At which biaxial strain in the (001) plane does the minimum direct gap of HfSiO4 (I4_1/amd) reach 9.001 eV, within 0.020 eV? We answer this with DSH calculations in VASP 6.6.1. The structures used here had already been relaxed with another method, r2SCAN. Keep in mind that runs are possible only at 0, +1, +2 and +3 %.

We begin with 0 %, which gives 9.115 eV.
The first run used a setting at one end of the range, and its value came out too high. That leaves only settings on one side, so the next run uses +2 %, which gives 8.853 eV.
Drawing a straight line through the last two points, we expect the target at about +0.9 %. At +1 %, the nearest setting we can use, the result is 9.006 eV.
This matches the target of 9.001 eV within the tolerance, so the search stops after three runs.